The strain along [0001] under uniaxial stress is sought at which the volume per atom of Zr3O (R-3c) comes to 18.057 Å³ (tolerance 0.006 Å³). Method: PET-MAD-S 1.6 in UPET 0.3.1. The calculations can be run at 0, +0.5, +1 and +1.5 % and at no other setting.

First, at 0 %, the result is 18.020 Å³.

The value is too low. Since stretching a crystal usually gives it more volume, the next setting is +1 %, which gives 18.099 Å³.

A straight line through the last two runs reaches the target near +0.47 %. The nearest available setting, +0.5 %, gives 18.057 Å³.

The target of 18.057 Å³ is met within the tolerance, and the search stops here.